The question is at which biaxial strain in the (0001) plane the strain normal to the plane of Ta2N (P-31m) reaches -0.6 %, within 0.1 %. Calculations with PBEsol in VASP answer it. The only settings that can be computed are -1.5, -0.75, +0.75 and +1.5 %.

The first run is at -1.5 %. It gives 1.4 %. The current value is too high. From physics, a crystal that is stretched in a plane usually gets thinner across it. The search therefore moves to +0.75 %. This run gives -0.6 %. This value is close enough to -0.6 %. The search ends after two runs.